Which of 12 crystals of two elements has a mean nearest-neighbour distance of 2.6857 Å, within 0.0400 Å? To answer this, the mean nearest-neighbour distance is computed for each candidate in turn, with PBEsol in GPAW 26.7.0.

Known values of the mean atomic mass for all candidates are given in the table.

```json
[
  {"candidate": "Fe2Ni", "structure": "cubic Laves", "mean atomic mass (u)": 56.79},
  {"candidate": "Al3Cu4", "structure": "C2/m", "mean atomic mass (u)": 47.88},
  {"candidate": "Sc2O3", "structure": "R-3m", "mean atomic mass (u)": 27.58},
  {"candidate": "Ge13Sn3", "structure": "Cm", "mean atomic mass (u)": 81.27},
  {"candidate": "Si11Ge", "structure": "P3m1", "mean atomic mass (u)": 31.80},
  {"candidate": "GaAg2", "structure": "P-62m", "mean atomic mass (u)": 95.15},
  {"candidate": "In4Au", "structure": "C2/m", "mean atomic mass (u)": 131.25},
  {"candidate": "InSb", "structure": "rock salt", "mean atomic mass (u)": 118.29},
  {"candidate": "AlPd4", "structure": "I4/m", "mean atomic mass (u)": 90.53},
  {"candidate": "SnO2", "structure": "P3_221", "mean atomic mass (u)": 50.24},
  {"candidate": "TiGa", "structure": "P4/mmm", "mean atomic mass (u)": 58.80},
  {"candidate": "BiSb", "structure": "P2/c", "mean atomic mass (u)": 165.37}
]
```

For crystals of two elements, a higher mean atomic mass has in earlier results usually been accompanied by a larger mean nearest-neighbour distance. The next candidate was selected accordingly. The first calculation, for BiSb, yields a mean nearest-neighbour distance of 2.9589 Å. To lower the result, a candidate with a lower mean atomic mass is selected: In4Au (131.25 u), giving 2.9219 Å. The result lies above the target, so GaAg2, whose mean atomic mass is lower at 95.15 u, is calculated next. It yields 2.7022 Å. This crystal is therefore the one sought.